Finding the biaxial strain in the (0001) plane that gives TiO2 (P3_221) its wanted in-plane stress

Calculations with LAK in VASP tell us at which biaxial strain in the (0001) plane the in-plane stress of TiO2 (P3_221) equals 0.516 GPa within 0.100 GPa. The available runs use -1.6, -0.8, +0.8 and +1.6 %, and nothing lies in between.

The search begins at +1.6 %, which gives 1.066 GPa.

The current result is too high. Since more stretching needs more tensile stress, the next run moves to -0.8 %, which gives -0.559 GPa.

A linear estimate gives about +0.79 %. Since +0.8 % is the nearest available setting, we run it and get 0.501 GPa.

The search ends here, since the result matches 0.516 GPa within the tolerance.